Problem: at which biaxial strain in its plane does the electron affinity of GeSn2Se6 (single layer) reach 5.780 eV, to within 0.010 eV? We answer this with PBE calculations in CP2K 2026.2. Keep in mind that calculations are available only at 0, +1.5, +3 and +6 %, so the answer has to be one of these settings.

Starting at +1.5 %, we find 5.708 eV. This is too low, and one run does not tell us which way to go. A second run at +6 % gives 5.898 eV. A linear estimate from the last two points puts the target near +3.2 %. We take the closest setting, +3 %, and obtain 5.780 eV. The answer is +3 %: the result there, 5.780 eV, meets the target. In total, three runs were needed.

All runs discussed so far are collected below in the order in which they were made.

| strain (%) | electron affinity (eV) |
|---|---|
| 1.5 | 5.708 |
| 6 | 5.898 |
| 3 | 5.780 |